Selecting a crystal with a target mean nearest-neighbour distance from crystals of space group C2

We searched 8 crystals of space group C2 for a crystal whose mean nearest-neighbour distance equals 2.1958 Å to within 0.0200 Å, calculating one candidate at a time with AM05 in SIESTA.

The following table gives the mean atomic mass of each candidate, which was available beforehand.

\begin{tabular}{lr}
\hline
candidate & mean atomic mass (u) \\
\hline
MnCrP8 & 35 \\
TaNb3N4 & 64 \\
Ga3In5S8 & 65 \\
Ga3In5Se8 & 88 \\
Ga3In5Te8 & 113 \\
VCrP8 & 35 \\
Ta3WSi2 & 130 \\
Si2SnO6 & 30 \\
\hline
\end{tabular}

For crystals of space group C2, previous results indicated that a higher mean atomic mass was mostly accompanied by a larger mean nearest-neighbour distance. This trend was used to choose the next candidate.

A first calculation for Si2SnO6 yielded a mean nearest-neighbour distance of 1.6707 Å. The next candidate, Ga3In5Se8, was chosen for its higher mean atomic mass of 88 u, because the previous value was too low. It gave 2.6650 Å. A straight line through the last two results placed the target at a mean atomic mass of about 61 u. Of the remaining candidates, TaNb3N4 came closest (64 u) and gave 2.2046 Å. With this result, the crystal that was looked for had been found.